Finding the pressure that gives LiZnAs (half-Heusler) a target isotopically pure lattice thermal conductivity at 300 K

For LiZnAs (half-Heusler), we seek the pressure at which the isotopically pure lattice thermal conductivity at 300 K equals 18.8 W/(m K) within 1.0 W/(m K), using PET-MAD-S 1.6+D3(BJ) calculations in UPET. For reference, the available settings are 0, 4, 8, 12 and 16 GPa, and no others.

We begin at 16 GPa, which gives 26.2 W/(m K). A value above the target at the outermost setting leaves settings on one side only. The next, 12 GPa, yields 21.3 W/(m K). Since the change was in the right direction but too small, we continue to 8 GPa, which yields 16.5 W/(m K). The search stops here with no setting found. The target of 18.8 W/(m K) falls between the results for the neighbouring settings 8 GPa and 12 GPa, but both miss the tolerance. The closest result is 16.5 W/(m K), for 8 GPa. Between them, a straight line reaches the target at about 9.9 GPa.

Each run mentioned above is listed here, from first to last.

| pressure (GPa) | lattice thermal conductivity at 300 K, single isotopes (W/(m K)) |
|---|---|
| 16 | 26.2 |
| 12 | 21.3 |
| 8 | 16.5 |